**Lattice parameter c of Al3Ni2Cu3 (P4mm) as a function of pressure**

The target is a lattice parameter c of 10.57 Å for Al3Ni2Cu3 (P4mm), to within 0.01 Å. The setting varied is pressure, and each run uses PET-OMat-S in UPET 0.3.1. Calculations are available only at the following settings: 0, 5, 10 and 15 GPa.

At 5 GPa, the starting point, the result is 10.49 Å. So far the result is too low, and pressure usually shortens the lattice parameters. The search therefore moves to 0 GPa, which gives 10.57 Å. The search is complete after two runs, since the result lies within the tolerance.